## Band gap of Ba2TaBiO6 (Fm-3m) as a function of strain along [111] under uniaxial stress

At which strain along [111] under uniaxial stress does the band gap of Ba2TaBiO6 (Fm-3m) reach 2.40 eV, within 0.01 eV? Calculations with PBEsol in the unnamed code answer this. We can run at 0, +1, +2 and +3 %. No other settings are possible.

We start at 0 %. The result is 2.51 eV. The first run at an extreme setting gave a value that was too high. This leaves settings on one side only. We therefore try +1 %. The result is 2.44 eV.

A straight line through the two latest points suggests +1.6 %. Running at +2 %, as close as the settings allow, gives 2.38 eV. No setting meets the target. The results for the neighbours +1 % and +2 % bracket 2.40 eV, but both miss the tolerance. The nearest is +2 %, at 2.38 eV. Linear interpolation puts the target near +1.7 %.